Using UPET 0.3.1 with PET-OMat-S, we go through 12 crystals of space group Cmcm that contain oxygen, one at a time, to find a density of 5.829 g/cm³ within 0.100 g/cm³. The candidates and their mean atomic mass, which is known in advance, are as follows.

```
candidate	mean atomic mass (u)
CaNi2O4	31.6
Na2WO4	42.0
Na2CrO4	23.1
VFeO4	28.5
Na2MoO4	29.4
SrLaFeO4	49.5
CoHO2	23.0
LiH2IO	30.4
Ba2ZrTiO6	51.0
SrLi2Nb2O7	33.3
MgGeO3	29.0
SrBiClO2	72.8
```

Earlier results for crystals of space group Cmcm that contain oxygen show that those with a higher mean atomic mass mostly have a higher density. We use this to guide the choice. The first candidate is Ba2ZrTiO6, with a density of 5.994 g/cm³. Too high. We move to SrLaFeO4, whose mean atomic mass is lower at 49.5 u, and get 5.875 g/cm³. That matches the target of 5.829 g/cm³, so this is the crystal we were looking for, found after two runs.